## Crystals that contain copper with a prescribed longitudinal speed of sound

Which of 12 crystals that contain copper has a longitudinal speed of sound of 5.6 km/s, within 0.1 km/s? Candidates are calculated one after another with SevenNet-l3i5 in SevenNet 0.13.0.

The table lists the volume per atom for each candidate, known from earlier calculations.

| candidate | volume per atom (Å³) |
|---|---|
| CoCu7 (P-6m2) | 11.76 |
| NiCuIrRu (P4mm) | 12.96 |
| ScGaCuO4 (R3m) | 11.61 |
| NiCuPd2Sn4 (C2/m) | 19.43 |
| CoCuRhIr (P3m1) | 13.09 |
| CuIr (NiAs type) | 13.64 |
| YCu2SiGe (I4mm) | 16.41 |
| CuGeP2 (I-42d) | 19.15 |
| Co4NiCu2Pt (P2/m) | 11.87 |
| CdCu2SiSe2S2 (Fmm2) | 21.28 |
| CuRh (WC type) | 13.30 |
| AlGaCu (half-Heusler) | 16.25 |

In earlier results for crystals that contain copper, crystals whose volume per atom is larger mostly had a lower longitudinal speed of sound. The search follows this rule within the family.

Starting with CuIr gives 4.6 km/s. The value is below the target. A candidate with a smaller volume per atom, ScGaCuO4 at 11.61 Å³, gives 6.7 km/s. On a straight line through the previous two results, the target falls at a volume per atom of about 12.67 Å³. Next is NiCuIrRu (12.96 Å³), giving 5.1 km/s. Since the result falls short of the target, CoCu7 follows, its volume per atom being smaller at 11.76 Å³. The result is 5.3 km/s. No match was found. Judging by the results gathered and the rule used to steer the search, the expected volume per atom lies between 11.61 Å³ and 11.76 Å³, but none of the candidates not yet tried falls within it. Of the crystals computed, CoCu7 came closest, at 5.3 km/s.